The bulk modulus of crystals that contain aluminium and a search for a chosen value

Among 9 crystals that contain aluminium, I searched for the one whose bulk modulus is 157.99 GPa, with a tolerance of 4.00 GPa. I calculated the bulk modulus for each candidate in turn using MACE-MPA-0 in MACE.

The following table shows the volume per atom of the candidates, as known from earlier calculations.

```
candidate           volume per atom (Å³)
Sc3AlGaN5 (Cm)                    10.559
MnAlFe2 (Heusler)                 11.634
Sc3HfAl2Ga2 (C2/m)                18.846
TiAl2CoNi2 (Amm2)                 12.432
AlIn5PN5 (P3m1)                   16.504
AlGaSe3 (R-3c)                    22.670
Al4AsP2N (R3m)                    18.672
Sc2AlN3 (I4/mmm)                  10.704
Nb2AlCo (F-43m)                   15.408
```

My choice was guided by a trend in earlier results for crystals that contain aluminium: those with a larger volume per atom mostly have a lower bulk modulus.

I began the search with Sc3AlGaN5 and obtained 195.36 GPa.

The value was too high. I therefore picked TiAl2CoNi2, with a larger volume per atom of 12.432 Å³, and got 158.16 GPa.

This crystal is the one I was looking for, so the search ended there.